The aim is to find the pressure at which the lattice parameter b of ZrSnSe4 (Cmmm) reaches 8.90 Å, within 0.01 Å. Calculations with PET-OMAD-S in UPET 0.3.1 are used. Results can be obtained for 0, 1.5, 3, 4.5 and 6 GPa, but not for intermediate or other settings.

The run at 6 GPa comes first and gives 8.78 Å. The current value is too low, and pressure usually shortens the lattice parameters. The search therefore moves to 3 GPa, which yields 8.90 Å. The result meets the target of 8.90 Å within tolerance, so the search stops here, after two runs.